### Finding the thickness of a film with (11-20) faces that gives AlN (P6_3/mmc) a wanted electron affinity

The question here concerns AlN (P6_3/mmc): what thickness of a film with (11-20) faces brings its electron affinity to 2.61 eV, give or take 0.02 eV? Calculations with PBE, carried out in CP2K, provide the answer. Before these calculations, the crystal structures had been relaxed with a different method, namely PBEsol. A run is possible at each of 6.6, 9.9, 13.2 and 16.5 Å, and these are the only settings we can use.

A first calculation at 13.2 Å returns 2.53 eV. The result is too low, but a single run leaves the direction open. A second calculation at 9.9 Å gives 2.62 eV. With this result inside the tolerance, the search stops, having taken two runs in total.